I look for an effective hole mass of 1.54 mₑ, within 0.05 mₑ, among 10 crystals of three elements. Each candidate is calculated separately with PBE in SIESTA 5.4.2. Before computing the values, I relaxed the structures with PBEsol.

Known band gaps of the candidates, from earlier calculations:

| candidate | structure | band gap (eV) |
|---|---|---|
| Si7Ge8Sn | Pm | 0.322 |
| Sc4InN5 | R-3m | 0.453 |
| Zn3Al2O6 | R3m | 1.856 |
| Zr3Si3N8 | R3 | 2.451 |
| Al2In3P5 | R3m | 1.264 |
| ScInN2 | Cmmm | 1.250 |
| TaVO5 | P2_1/m | 1.530 |
| Hg6Si2O7 | C2/m | 1.497 |
| HfSi5N8 | Pm | 2.907 |
| ScInN2 | Pmmn | 1.779 |

My choice follows earlier results for crystals of three elements, in which the effective hole mass is mostly larger where the band gap is larger.

I start with Sc4InN5. Its effective hole mass comes out at 0.40 mₑ. That is below the target. Next is Zn3Al2O6, with a larger band gap of 1.856 eV. Result: 1.34 mₑ. Linear estimate: the target lies near a band gap of 2.155 eV. The closest remaining candidate is Zr3Si3N8 (2.451 eV), which gives 1.51 mₑ. That is the crystal sought. I needed three runs to find it.